## Screening crystals that contain rhodium for a target density

The question is which of 15 crystals that contain rhodium reaches a density of 18.0 g/cm³, within 0.5 g/cm³. We answer it by calculating one candidate after the other with PBE in the unnamed plane-wave code. Before any calculation, we already know the mean atomic mass of each candidate, as listed below.

| candidate | mean atomic mass (u) |
|---|---|
| Rh2H7 (P6/mmm) | 23.7 |
| MnRhBi3 (Cmmm) | 157.0 |
| Rh8H (F-43m) | 91.6 |
| AuRh2 (I4/mmm) | 134.3 |
| Rh2Ir (P-3m1) | 132.7 |
| Sr3Rh (I4/mmm) | 91.4 |
| PdRh2 (fluorite) | 104.1 |
| Be3AgRh4 (P-6m2) | 68.3 |
| VRhBr2 (P6_3/mmc) | 78.4 |
| RhC (zinc blende) | 57.5 |
| BeRhS3 (cubic perovskite) | 41.6 |
| Rh2Ir3 (P6_3/mmc) | 156.5 |
| RhOs (R-3m) | 146.6 |
| Rh4Ir (P6_3/mmc) | 120.8 |
| RhOs2 (cubic Laves) | 161.1 |

Among crystals that contain rhodium, a higher mean atomic mass has mostly gone together with a higher density in earlier results, and this guides our choice.

The search opens with Be3AgRh4. Its density is 9.1 g/cm³. The value lies below the target. Moving to a higher mean atomic mass, we calculate RhOs, whose mean atomic mass is 146.6 u, and get 17.2 g/cm³. Joining the last two results by a straight line, we expect the target at a mean atomic mass near 154.3 u. The closest remaining candidate is Rh2Ir3 (156.5 u), which gives 18.0 g/cm³. This value is within the tolerance, so this crystal is the one we wanted.